The mean nearest-neighbour distance of CoNiGe2 (Pmn2_1) should reach 2.339 Å, within 0.001 Å. The thickness of a film with (010) faces needed for this is found from r2SCAN calculations in the unnamed code. Calculations are available only at the following settings: 5.3, 10.7, 16 and 21.3 Å.

The search begins at 10.7 Å, with a result of 2.331 Å. A second run is needed to find the direction, since the value is too low. At 5.3 Å it gives 2.339 Å. The target of 2.339 Å is thus met within the tolerance, and the search stops here.